We search 14 films that contain magnesium for an ionisation energy of 4.92 eV, allowing 0.09 eV either way. One candidate at a time, the ionisation energy is calculated with PBE+D3(BJ) in VASP 6.6.1. For the geometry, we relied on structures that had already been relaxed with PBEsol.

From earlier calculations, we already know the band gap of each candidate. The table below lists these values.

| candidate | crystal structure | film | band gap (eV) |
|---|---|---|---|
| Mg2Zn3S5(11-20) | R3m | 7.7 Å | 2.9 |
| SrMgO2(001) | Pnma | 16.3 Å | 2.9 |
| MgSnN2(11-20) | R3m | 5.1 Å | 0.1 |
| Mg2ZnO3(10-10) | P-3m1 | 5.2 Å | 1.3 |
| MgZnO2(110) | P4/mmm | 10.6 Å | 1.3 |
| MgZn3S4(11-20) | P3m1 | 9.6 Å | 2.8 |
| MgSnO3(0001) | R-3 | 18.8 Å | 2.9 |
| MgZn2CdS4(11-20) | P3m1 | 9.8 Å | 2.5 |
| Mg2Ge3O8(100) | – | 10 Å, Mg at the surface | 3.2 |
| MgZnGe3O8(100) | – | 10 Å, Zn at the surface | 3.1 |
| Mg2BrCl3(11-20) | P-6m2 | 4.3 Å | 3.7 |
| MgGe3SnO8(100) | – | 10 Å, Sn at the surface | 3.4 |
| Mg4CdO5(010) | Immm | 8.7 Å | 2.2 |
| CaMgO2(10-10) | R-3m | 5.5 Å | 2.2 |

When choosing among films that contain magnesium, it helps that a larger band gap has mostly gone with a higher ionisation energy in earlier results for such crystals. We let this guide the search. First up is SrMgO2(001). Its ionisation energy is 5.47 eV. The value lies above the target, so we turn to Mg4CdO5(010), whose band gap of 2.2 eV is smaller. It comes out at 4.96 eV. That makes this crystal the one we wanted, and the search is done.